We searched for the biaxial strain in the (100) plane that gave Si3Ge5Sn2 (I-4m2) a mean nearest-neighbour distance of 2.507 Å, within 0.003 Å. The calculations used WC in SIESTA 5.4.2. The answer had to come from runs at -1.5, 0, +1.5 and +3 %. Those were the only settings allowed.

First we tried 0 %. That gave 2.498 Å. Stretching a crystal usually moves its atoms apart. The value so far was too low, so this fixed the side to search. We ran +3 % and obtained 2.524 Å. We drew a straight line through the last two results. It hit the target near +1.0 %. We ran the closest setting, +1.5 %, and got 2.512 Å. We stopped here. The neighbours 0 % and +1.5 % gave results on either side of the target of 2.507 Å, but both fell outside the tolerance. The closer was +1.5 %, at 2.512 Å. Interpolating linearly between them gave roughly +1.0 %.